Looking through crystals that contain oxygen for the right volume per atom

Among 13 crystals that contain oxygen, I looked for one with a volume per atom of 13.9 Å³, within 0.2 Å³, calculating one at a time with PBEsol in GPAW.

The table gives the mean atomic mass, known beforehand, for each candidate.

| candidate | structure | mean atomic mass (u) |
|---|---|---|
| Sr2CaWO6 | Fm-3m | 49.5 |
| BiPO4 | P2_1/c | 50.7 |
| CaTi2ZnO6 | P4/mmm | 29.7 |
| Ge2SnS4O2 | P1 | 47.1 |
| MgZnO2 | I4_1/amd | 30.4 |
| Si3CO8 | C2 | 18.7 |
| YAlO3 | I4/mcm | 32.8 |
| Ti3SiO8 | Cmmm | 25.0 |
| SiGe2SnO8 | Imm2 | 35.0 |
| Sc2AlBiO6 | R3 | 42.2 |
| BaZr2PbO6 | Cm | 62.3 |
| Mg2TiGeO6 | R3 | 26.5 |
| LaTi2SbO6 | Cm | 45.2 |

The guide here was a trend from earlier results for crystals that contain oxygen, in which a higher mean atomic mass mostly comes with a larger volume per atom.

1. I started with Ti3SiO8, which gave 9.8 Å³.
2. Since the result was too low, I moved to a crystal with a higher mean atomic mass, Sc2AlBiO6 (42.2 u), and got 11.5 Å³.
3. To bring the value up, I chose Sr2CaWO6, with a higher mean atomic mass of 49.5 u, and it gave 14.0 Å³.

Since this is within the tolerance, this crystal is the answer, found after three runs.